We want the biaxial strain in the (100) plane at which NiSi (Pnma) has a density of 6.03 g/cm³, give or take 0.01 g/cm³. I used PET-OMAD-S in UPET to find it. The runs are limited to -1.2, 0, +1.2 and +2.4 %.

Starting at 0 %, I got 6.09 g/cm³.

Right now the value is too high. Since stretching a crystal usually lowers its density, I moved to +1.2 %. The value there is 6.03 g/cm³.

This is close enough to 6.03 g/cm³. The search ends after two runs.